Among 13 titanium-doped crystals, we look for one with a maximum gap near the Fermi level of 1.27 eV within 0.10 eV. PBEsol calculations in Quantum ESPRESSO 7.5 handle one candidate after the other.

Earlier calculations supply these values of the distance to the site's neighbours for the candidates:

```
candidate   crystal structure                             defect  mean distance to neighbours (Å)
ZrO2                 I4_1/amd         Ti-doped, cell of 30 atoms                            1.981
Y2ScInN4                  R3m         Ti-doped, cell of 32 atoms                            2.189
Sc3InN4                I4/mmm         Ti-doped, cell of 32 atoms                            2.147
ZrHf3O8                 P-42m         Ti-doped, cell of 24 atoms                            1.879
Ga2InN3                P6_3mc         Ti-doped, cell of 36 atoms                            1.926
In2CuAgTe4                I-4         Ti-doped, cell of 32 atoms                            2.672
LiNbO3                    R3c         Ti-doped, cell of 40 atoms                            1.974
TaAlO4                   Cmmm         Ti-doped, cell of 24 atoms                            1.955
NbSe2Br2                    –  Ti-doped, sheet, cell of 30 atoms                            2.700
Y2AlGaN4                 P2/m         Ti-doped, cell of 32 atoms                            2.151
ScGaN2                   R-3m         Ti-doped, cell of 28 atoms                            2.128
GeO2                 P4_2/mnm         Ti-doped, cell of 24 atoms                            1.938
ScAlO3                     R3         Ti-doped, cell of 40 atoms                            2.061
```

For titanium-doped crystals, earlier results link a larger distance to the site's neighbours to a smaller maximum gap near the Fermi level in most cases, and the choice of the next candidate follows this trend.

1. The first candidate is Ti-doped LiNbO3, with a maximum gap near the Fermi level of 3.31 eV.
2. Too high, so we choose Ti-doped Y2ScInN4, whose distance to the site's neighbours is larger at 2.189 Å. Its result is 0.43 eV.
3. A linear estimate through the last two results gives a distance to the site's neighbours of about 2.126 Å for the target. Ti-doped ScGaN2, at 2.128 Å, comes closest among those left and yields 1.23 eV.

This is the crystal the search looks for, so the search stops.